Finding the right biaxial strain in the (010) plane for the density of ReWMo2Se8 (Pmm2)

We looked for the biaxial strain in the (010) plane that brings the density of ReWMo2Se8 (Pmm2) to 8.30 g/cm³, with a tolerance of 0.03 g/cm³, using PBE+D3(BJ) in GPAW. The calculations could be done at -2, -1, 0, +1 and +2 % only.

We started at 0 % and got 8.43 g/cm³. Our current value is too high. From physics we expect that stretching a crystal usually lowers its density. Following that, we chose +2 %, and it gave 8.19 g/cm³. Drawing a straight line through the last two results puts the target near +1.1 %, so we ran the closest available setting, +1 %, and got 8.31 g/cm³. This is close enough to 8.30 g/cm³, and we are done after three runs.

The table that follows gives each of these runs in the order they were performed.

| strain (%) | density (g/cm³) |
|---|---|
| 0 | 8.43 |
| 2 | 8.19 |
| 1 | 8.31 |